Search over shear strain between [010] and [100] for a target band gap in AlGa2In3P6 (Pm)

Goal: find the shear strain between [010] and [100] at which AlGa2In3P6 (Pm) has a band gap of 0.92 eV within 0.02 eV, using PBEsol calculations in VASP 6.6.1. Sampling is restricted to 0, +2.25, +4.5 and +6.75 %, with nothing in between.

A first calculation at +6.75 % returns 0.88 eV. A first run at the outermost setting fell short, giving a value that was too low. Settings on the opposite side are all that remain. At +2.25 %, the result is 1.07 eV.

With the target between the values at +2.25 % and +6.75 %, the next run at +4.5 % gives 0.99 eV. No setting meets the tolerance. The neighbouring settings +4.5 % and +6.75 % bracket the target of 0.92 eV, but neither result lies close enough. Closest is +6.75 %, at 0.88 eV. A straight line between the two results reaches the target at about +5.9 %.